Which of 13 crystals of space group Cc has a minimum direct gap of 3.95 eV, within 0.10 eV? We calculate the minimum direct gap for one candidate at a time, with r2SCAN in VASP 6.6.1. We take the structures as relaxed with PBEsol.

The mean atomic mass needs no new calculation. The table shows it for each candidate.

```json
[
  {"candidate": "ScSbSe3", "mean atomic mass (u)": 80.73},
  {"candidate": "GaCuSeS", "mean atomic mass (u)": 61.08},
  {"candidate": "GaSbSe3", "mean atomic mass (u)": 85.68},
  {"candidate": "Si2GeN4", "mean atomic mass (u)": 26.40},
  {"candidate": "Si3Ge3N8", "mean atomic mass (u)": 29.59},
  {"candidate": "In3AsP2", "mean atomic mass (u)": 80.22},
  {"candidate": "LiAgSe3C", "mean atomic mass (u)": 60.62},
  {"candidate": "Mg2HfSiO6", "mean atomic mass (u)": 35.12},
  {"candidate": "Mg2SiSnO6", "mean atomic mass (u)": 29.14},
  {"candidate": "GaCuTeSe", "mean atomic mass (u)": 84.96},
  {"candidate": "PtGeO3", "mean atomic mass (u)": 63.14},
  {"candidate": "HfSi2N4", "mean atomic mass (u)": 41.53},
  {"candidate": "Si5GeP8", "mean atomic mass (u)": 32.92}
]
```

Earlier results for crystals of space group Cc show that those with a higher mean atomic mass mostly have a smaller minimum direct gap. We use this to guide the choice. First we calculate Si2GeN4. We get 4.14 eV. This is too high. So we pick a crystal with a higher mean atomic mass: Si3Ge3N8, with 29.59 u. It gives 4.01 eV. This crystal fits the target of 3.95 eV. We end the search here.